The target is a minimum direct gap of 0.866 eV, within 0.040 eV, among 9 crystals that contain phosphorus. Calculations with PBE in Quantum ESPRESSO were done for one candidate at a time. The mean atomic mass of each candidate is already known and is listed in the table below.

| candidate | structure | mean atomic mass (u) |
|---|---|---|
| Al2B3P5 | R3m | 24.13 |
| Al2In2SbAs2P | Pm | 73.27 |
| Ga3AsP2 | Imm2 | 57.67 |
| AlGa2InP4 | R3m | 50.64 |
| Al5AsP4 | I-4m2 | 33.37 |
| Al2InP2N | I-4m2 | 40.79 |
| GaCuPCl | I2_12_12_1 | 49.92 |
| Al5Sb4P | R3m | 65.29 |
| Ga3In2P5 | Imm2 | 59.37 |

Among crystals that contain phosphorus, previous results show that the minimum direct gap is mostly smaller where the mean atomic mass is higher, so the choice was guided by the mean atomic mass.

The search started with Al5AsP4, giving a minimum direct gap of 1.656 eV.

As this is too high, a crystal with a higher mean atomic mass was needed, and Ga3AsP2, at 57.67 u, gives 1.050 eV.

The last two results give a linear estimate of about 65.05 u for the mean atomic mass. Among those left, Al5Sb4P comes nearest at 65.29 u, and its result is 0.227 eV.

Based on a straight line through the last two results, the mean atomic mass needed is about 59.37 u. The closest remaining candidate is Ga3In2P5 (59.37 u), giving 0.888 eV.

This is close enough to 0.866 eV to meet the tolerance, so this crystal is the one that was wanted.